I looked for the thickness of a film with (11-20) faces at which SiGe5C2 (P3m1) has a mean nearest-neighbour distance of 2.046 Å, allowing 0.004 Å either way, using PBEsol in GPAW. Only the settings 3.6, 5.4, 7.2 and 9 Å can be run, and no values in between.

At 9 Å, the first calculation gave 2.127 Å.

With the extreme setting of the first run giving too high a result, every remaining candidate lay on a single side of it. Of these, 5.4 Å was tried next, and the calculation returned 2.096 Å.

Since the last step helped but did not go far enough, I continued to 3.6 Å, which gave 2.047 Å.

With this result the target is met within the tolerance, after three runs.